**Screening of crystals of three elements for minimum direct gap**

The search seeks, among 12 crystals of three elements, one with a minimum direct gap of 7.1 eV to within 0.2 eV, calculating each candidate in turn with PBE0@PBE in GPAW 26.7.0. All structures are those obtained by prior relaxation with PBE.

The mean atomic mass of each candidate is already known:

| candidate | mean atomic mass (u) |
|---|---|
| NaYF4 (R-3m) | 31.3 |
| ZnCdSe2 (P3m1) | 83.9 |
| NaYO2 (R-3m) | 36.0 |
| Zn3BeTe4 (Cm) | 89.4 |
| Cd3Te2Se (P6_3mc) | 111.9 |
| ZrHfO4 (P-4m2) | 55.6 |
| SrMgTe4 (P2_1/c) | 103.7 |
| ZrSiO4 (R-3m) | 30.6 |
| Al2GaN3 (Cm) | 27.6 |
| LuYO3 (P3m1) | 62.4 |
| HfSiO4 (F-43m) | 45.1 |
| CdSnO3 (Pnma) | 55.8 |

Among crystals of three elements, a higher mean atomic mass has mostly gone with a smaller minimum direct gap in earlier results. The choice of candidates follows this rule.

Calculation begins with Zn3BeTe4, whose minimum direct gap is 3.1 eV. To raise the result, HfSiO4, with a lower mean atomic mass of 45.1 u, is calculated next: 7.1 eV. At 7.1 eV, HfSiO4 meets the target of 7.1 eV in two runs.